Using the share of Si replaced by Sn to reach a given bulk modulus for SiGe (wurtzite)

For SiGe (wurtzite), which share of Si replaced by Sn gives a bulk modulus of 70.57 GPa, to within 0.40 GPa? Calculations with GFN1-xTB, run in tblite 0.8.0, will tell us. Calculations are possible at 0, 33.3, 66.7 and 83.3 %, but not at any setting in between.

We start at 33.3 %, which gives 75.71 GPa. That value is too high, but a single run does not show in which direction to move. A second run at 0 % gives 75.84 GPa.

That moved the value away from the target. We therefore try the other side, at 66.7 %, and obtain 70.64 GPa. That is within the tolerance, so the search finishes after three runs.